The goal is a Drude plasma energy of 5.646 eV for ScB2 (P6/mmm), with a tolerance of 0.008 eV, and the setting we vary is the pressure. Each run is a PBE calculation in GPAW. We can only run the calculation at a fixed set of settings, namely 0, 3, 6 and 12 GPa.

The first run, at 0 GPa, gives 5.553 eV. So the opening run was at the edge of the range, and it gave too low a value. There is no room to go further out, which means every remaining candidate is on one side. We take 3 GPa next and get 5.594 eV. Using a straight line through the two latest runs, we'd expect the target at about 6.8 GPa. We run the nearest setting, 6 GPa, and get 5.645 eV. This result is within the tolerance, which ends the search.

The table below gathers the runs we just walked through, listed in the order they were done.

```
pressure (GPa),Drude plasma energy (eV)
0,5.553
3,5.594
6,5.645
```